## Adjusting biaxial strain in the (001) plane to set the volume per atom of ZrTiSi2 (Pmn2_1)

Calculations with PBE in GPAW were used to find the biaxial strain in the (001) plane at which the volume per atom of ZrTiSi2 (Pmn2_1) came to 16.62 Å³, to within 0.06 Å³. Runs were available for -2.4, -1.2, 0, +1.2 and +2.4 %, and only for these.

The first run, at -1.2 %, gave 16.06 Å³. 0 % was run next and gave 16.35 Å³. It lay on the side indicated by physics, since stretching a crystal usually gives it more volume and the value so far had been too low. A linear estimate from the last two runs put the target at about +1.1 %. The run was made at +1.2 %, the closest setting available, and gave 16.64 Å³. Since this met the target within the tolerance, the search was complete after three runs.